Task: among 10 crystals of space group F-43m that contain oxygen, find one with an effective electron mass of 0.364 mₑ, within 0.020 mₑ. Each candidate is calculated separately with r2SCAN in VASP. Before these calculations, the structures had been relaxed with another method, PBEsol.

The table below lists the band gap of every candidate, taken from earlier calculations.

```
candidate   band gap (eV)
HfGeO4                5.1
Li5AsO                1.0
BaSrZrTiO6            2.9
Li5BiO                0.7
Mg4SiSnO8             3.9
SnSiO4                3.7
Li5PO                 1.3
BaNaTiBiO6            1.0
Li5SbO                1.4
BaSrTiPbO6            2.1
```

The choice is guided by earlier results for crystals of space group F-43m that contain oxygen, where a larger effective electron mass is mostly found together with a larger band gap. First, HfGeO4 is calculated, giving 0.716 mₑ. Since the result is too high, we pick a crystal with a smaller band gap, namely BaSrTiPbO6 (2.1 eV), and get 0.368 mₑ. The search among the candidates therefore ends with this crystal, whose result lies within the tolerance.